# Reaching a target minimum optical phonon frequency in C (diamond) by varying the strain along [111] under uniaxial stress

This study searches for the strain along [111] under uniaxial stress that brings the minimum optical phonon frequency of C (diamond) to 1285.1 cm⁻¹, to within 4.0 cm⁻¹, using LDA calculations in VASP. Runs can be performed at -2.4, -1.2, +1.2 and +2.4 %, and at no settings in between.

A first calculation at -2.4 % returns 1327.1 cm⁻¹. The opening run sat at one end of the available settings, and the value it produced was too high. The remaining candidates all lie on one side, so +1.2 % comes next. Its result is 1284.4 cm⁻¹. Since this falls within the tolerance, the search is finished. Between the runs, the value would equal 1285.1 cm⁻¹ exactly at roughly +1.14 %, by interpolation.